The question is which of 10 crystals that contain silicon reaches a density of 7.07 g/cm³, within 0.20 g/cm³. We answer it by calculating one candidate after the other with r2SCAN+rVV10 in the unnamed code.

We start from the mean atomic mass of the candidates, known in advance and given in the following table.

| candidate | mean atomic mass (u) |
|---|---|
| Hf2TaSi2 (P4/mbm) | 118.8 |
| NbSi2 (I4/mmm) | 49.7 |
| Si3GeO8 (Cmmm) | 23.7 |
| SrSiP2 (P3m1) | 44.4 |
| NiRuSi2 (Pmn2_1) | 54.0 |
| CoNiPdIrSi8 (R3m) | 53.4 |
| Ni3PtSi3Ge (Pm) | 66.0 |
| ZrNiSi2Ge2 (C2) | 58.6 |
| Y2Si2O7 (P2_1/c) | 31.5 |
| Li2SiO3 (Cmc2_1) | 15.0 |

For crystals that contain silicon, earlier results suggest that mean atomic mass and density mostly rise together. A candidate with a higher mean atomic mass is therefore likely to have a higher density, and we choose accordingly.

1. The search opens with Li2SiO3. Its density is 2.58 g/cm³.
2. Too low, then, and so the next candidate should have a higher mean atomic mass. We take Ni3PtSi3Ge (66.0 u) and find 8.44 g/cm³.
3. A straight line through the last two results puts the target at a mean atomic mass of about 54.1 u. Among the crystals left, NiRuSi2 comes nearest, with 54.0 u, and it gives 7.08 g/cm³.

This crystal meets the requirement, which completes the search.